The aim here is to find the uniaxial strain along z for which Na2S (antifluorite) has a pressure of −0.26 GPa, to within 0.06 GPa. Calculations were carried out with the unnamed plane-wave code at the PBEsol level. Runs are available at -3, -1.5, -1, -0.5, +0.5, +1, +2, +2.5 and +3 % and at no other settings.

At +2 %, the calculated value is −0.56 GPa.

The value obtained so far is too low. Since stretching a crystal lowers the pressure in it, the next run was made at +1 %, which gives −0.28 GPa.

This lies within the tolerance, and the search ends here.